# Density of PdPtSi2 (Pmn2_1) and the pressure required for a given value

The density of PdPtSi2 (Pmn2_1) is to be brought to 10.55 g/cm³, within 0.03 g/cm³, by adjusting the pressure. Each run is a MACE-MPA-0 calculation in MACE. Only the settings 0, 3, 6 and 12 GPa may be used for the runs.

The initial run is made at 0 GPa and gives 9.93 g/cm³.

The value so far is too low. Since pressure raises the density, the next setting is 6 GPa, which gives 10.26 g/cm³.

A straight line through the last two runs reaches the target at about 11.3 GPa. The nearest available setting, 12 GPa, gives 10.53 g/cm³.

That result lies within the tolerance, and the search is complete.